We search 9 crystals of space group R-3 for a density of 6.5 g/cm³. The tolerance is 0.1 g/cm³. Candidates are calculated one after the other with LDA in VASP 6.6.1. Below, each candidate appears with its known mean atomic mass.

```
candidate,mean atomic mass (u)
Sc3AlO6,25.8
CoNiC2O6,23.8
ScAlO3,24.0
Li2TaNbO6,38.4
CsAsF6,40.2
HgSnS3,83.1
Cr2Se3,68.2
LiAlC2O6,15.4
Li2MoSnO6,32.5
```

The choice follows a trend from earlier results for crystals of space group R-3: where the mean atomic mass is higher, the density is mostly higher.

We start with CoNiC2O6. It gives 4.7 g/cm³.

Below the target, the search moves to a higher mean atomic mass and takes Cr2Se3 (68.2 u). This gives 6.5 g/cm³.

This is the crystal sought. In total, two runs were made.